This memo tracks a search over 13 crystals of space group P4mm. Target density: 12.297 g/cm³, within 0.400 g/cm³. Runs use r2SCAN in VASP, one crystal at a time.

Candidates and their known mean atomic mass:

```json
[
  {"candidate": "Mn3Pb", "mean atomic mass (u)": 93},
  {"candidate": "CsNa2CuS2", "mean atomic mass (u)": 51},
  {"candidate": "Y2ScInN4", "mean atomic mass (u)": 49},
  {"candidate": "Y3GaIn2N6", "mean atomic mass (u)": 54},
  {"candidate": "CeCu2BiSe2O2", "mean atomic mass (u)": 83},
  {"candidate": "TiTaNbIr9", "mean atomic mass (u)": 171},
  {"candidate": "Pb2TeSe", "mean atomic mass (u)": 155},
  {"candidate": "K2Mg2SbP", "mean atomic mass (u)": 47},
  {"candidate": "Co2Pd2IrSi5", "mean atomic mass (u)": 66},
  {"candidate": "KIn2AsC", "mean atomic mass (u)": 71},
  {"candidate": "Nb2Mo2Si7Ge", "mean atomic mass (u)": 54},
  {"candidate": "AlRhRuW", "mean atomic mass (u)": 104},
  {"candidate": "NbAlRhW", "mean atomic mass (u)": 102}
]
```

The choice follows a trend seen in earlier results. For crystals of space group P4mm, those with a higher mean atomic mass mostly have a higher density.

We start with Co2Pd2IrSi5. Result: 8.898 g/cm³. Too low. We choose Mn3Pb, with a higher mean atomic mass of 93 u. It gives 8.623 g/cm³. Mn3Pb breaks the rule of thumb. Its result is further from the target, so the mean atomic mass alone is not enough. The search continues. Since the result is below the target, we pick AlRhRuW with its higher mean atomic mass of 104 u. That gives 12.307 g/cm³. This crystal fits the target 12.297 g/cm³. The search ends here, after three runs.